## Adjusting biaxial strain in the (0001) plane to reach a chosen minimum direct gap for Al5GaAs3P3 (P3m1)

Runs with r2SCAN in the unnamed code are used to pin down the biaxial strain in the (0001) plane at which the minimum direct gap of Al5GaAs3P3 (P3m1) equals 1.863 eV, to within 0.030 eV. We can run at -2, -1, 0, +1 and +2 % and at no other settings.

Starting at 0 %, the result is 1.994 eV.

The value is above the target. With only one point the direction is unknown, so we try +1 %, which gives 1.867 eV.

That is within the tolerance of the target, so the search stops here after two runs.